**Locating the thickness of a hydrogen-capped film with (10-10) faces at which Si (P6_3/mmc) reaches a target electron affinity**

Search over thickness of a hydrogen-capped film with (10-10) faces for Si (P6_3/mmc). Goal: electron affinity 3.89 eV ± 0.01 eV. Each run uses PBEsol in ABINIT. Runs are available only at 6.6, 10, 13.3 and 16.6 Å.

The search begins at 16.6 Å, with a result of 3.93 eV. Run one sat at the edge of the available settings and came out too high. With one side left to search, 10 Å is next. Result: 3.83 eV.

Target between 10 Å and 16.6 Å. Intermediate run at 13.3 Å: 3.89 eV. The target is 3.89 eV, and this result is within tolerance. The search ends after three runs.